Among 9 crystals of two elements, the goal is a density of 3.1 g/cm³, within 0.2 g/cm³. Candidates are calculated individually with PBE using VASP. As a guide, the mean atomic mass of all candidates is listed here.

| candidate | structure | mean atomic mass (u) |
|---|---|---|
| CaCo | zinc blende | 49.5 |
| Ta4Ga | P6/mmm | 158.7 |
| Y3N | Cu3Au type | 70.2 |
| Li3Ti | Cu3Au type | 17.2 |
| Na2Hg | P6_3/mmc | 82.2 |
| Nb8H | I-4m2 | 82.7 |
| Si2N | P2/m | 23.4 |
| Y5Ti | F-43m | 82.1 |
| Zr2C | P4_2/mnm | 64.8 |

Earlier results show that, for crystals of two elements, those with a higher mean atomic mass mostly have a higher density. The choice of candidates follows this.

For the first calculation I took Y5Ti. The result is 4.4 g/cm³. This is too high. Going to a lower mean atomic mass leads to Zr2C, at 64.8 u, which gives 6.3 g/cm³. The rule of thumb fails for Zr2C, whose result is further off. The mean atomic mass is only part of the picture, so the search continues. Since the result is too high, I moved to a crystal with a lower mean atomic mass, namely Li3Ti (17.2 u), which gives 1.6 g/cm³. A linear estimate based on the last two results points to a mean atomic mass of around 32.4 u. I took Si2N, whose mean atomic mass of 23.4 u is closest, and got 3.2 g/cm³. That is within tolerance, so this crystal is the answer to the search.